At which strain along [100] under uniaxial stress does the mean nearest-neighbour distance of Sr2NbRuO6 (P4/mmm) reach 2.1267 Å, within 0.0020 Å? Calculations with PBE in VASP 6.6.1 answer this. Runs can be performed at -4.5, -3, -1.5 and 0 % and at no other setting.

At -4.5 %, the first result is 2.1049 Å. Because stretching a crystal usually moves its atoms apart, a value that is too low calls for a move to -3 %. That setting gives 2.1169 Å. The last two runs, joined by a straight line, reach the target at about -1.8 %. The run at -1.5 %, the nearest setting, yields 2.1273 Å. At -1.5 %, 2.1273 Å meets the target of 2.1267 Å, after three runs.

The runs are given below in the sequence in which they were performed.

```
strain (%)  mean nearest-neighbour distance (Å)
-4.5                                     2.1049
-3                                       2.1169
-1.5                                     2.1273
```